# A target substitution energy among point defects in crystals that contain aluminium

This search covers 10 point defects in crystals that contain aluminium. The target is a substitution energy of 0.80 eV, within 0.10 eV. rVV10 calculations in the unnamed plane-wave code are run for one candidate at a time.

The candidates and their distances to the site's neighbours, known from earlier calculations, are shown in the table below.

| candidate | crystal structure | defect | mean distance to neighbours (Å) |
|---|---|---|---|
| Al2GaTe3 | C2/m | Cd-doped, cell of 36 atoms | 2.85 |
| AlGe2SbTe5 | P3m1 | Cd-doped, cell of 36 atoms | 3.06 |
| AlB6N7 | R3 | C-doped, cell of 56 atoms | 1.49 |
| AlB5N6 | Cm | C-doped, cell of 36 atoms | 1.42 |
| AlGa7Se5S3 | P3m1 | Ge-doped, cell of 48 atoms | 2.53 |
| Al3Ga5Se4S4 | P3m1 | Te-doped, cell of 48 atoms | 2.67 |
| AlBP2 | C2/m | C-doped, cell of 48 atoms | 1.87 |
| Al2SbP | P-4m2 | Si-doped, cell of 32 atoms | 2.44 |
| LiAlO2 | P4_12_12 | Zn-doped, cell of 32 atoms | 2.14 |
| Al4Se3S | P3m1 | Sn-doped, cell of 32 atoms | 2.69 |

Within point defects in crystals that contain aluminium, the distances to the site's neighbours and substitution energies from earlier results mostly move in opposite directions. A larger distance to the site's neighbours thus points to a lower substitution energy. This guides which candidate is tried next.

The first candidate is Zn-doped LiAlO2. Its substitution energy comes out as 4.07 eV.

The result exceeds the target. So we choose Cd-doped AlGe2SbTe5, whose distance to the site's neighbours is larger at 3.06 Å. Its result is 0.36 eV.

A straight line through the last two results puts the target at a distance to the site's neighbours of about 2.95 Å. Of the crystals left, Cd-doped Al2GaTe3 comes nearest with 2.85 Å, and it gives 0.74 eV.

This crystal fulfils the target of 0.80 eV. The search is complete.